Goal: an ionisation energy of 4.56 eV, within 0.10 eV, among 8 films that contain hydrogen. Method: PBE0@PBE in GPAW, applied to one candidate after another. The geometries come from an earlier relaxation with r2SCAN. For each candidate, earlier calculations provide the band gap. These values are collected below.

\begin{tabular}{lrrr}
\hline
candidate & crystal structure & film & band gap (eV) \\
\hline
H4BrN(110) & P-43m & 5.6 Å & 5.71 \\
InHO2(100) & Pmn2\_1 & 5.0 Å & 3.81 \\
Na2PtH6(110) & Fm-3m & 10.2 Å & 5.40 \\
Li4HN(001) & I4\_1/a & 4.9 Å & 2.67 \\
KHF2(100) & I4/mcm & 8.4 Å & 9.67 \\
K2HBrO(100) & P2\_1/m & 19.0 Å & 5.70 \\
CaGaGeH(11-20) & P3m1 & 4.2 Å & 1.68 \\
LiH(001) & rock salt & 4.0 Å & 3.80 \\
\hline
\end{tabular}

The trend holds within films that contain hydrogen. Earlier results link a larger band gap to a higher ionisation energy in most cases. So the band gap guides the choice.

First candidate: K2HBrO(100), with an ionisation energy of 6.23 eV.

Above the target, so we move to a smaller band gap. InHO2(100) (3.81 eV) yields 7.79 eV.

The rule of thumb does not hold for InHO2(100). Its result moved away from the target. Clearly, the band gap is not the only factor. We are above the target. We pick a crystal with a smaller band gap. That is CaGaGeH(11-20), with 1.68 eV, and it gives 4.50 eV.

This is the crystal we wanted. No further candidates are needed.